A search was made for the thickness of a film with (110) faces that brought the density of states near the Fermi level of Mo (bcc) to 0.692 states/eV per atom, within 0.010 states/eV per atom, using calculations with r2SCAN in the unnamed code. No settings other than 6.6, 11.1, 15.5 and 19.9 Å could be used for the runs.

Starting at 19.9 Å, the calculation gave a value of 0.652 states/eV per atom. Because the opening run sat at an extreme of the range and its result fell short of the target, the search continued from the one side left open. Setting 15.5 Å was tried next and yielded 0.688 states/eV per atom. This met the target of 0.692 states/eV per atom within the tolerance, and no further runs were made.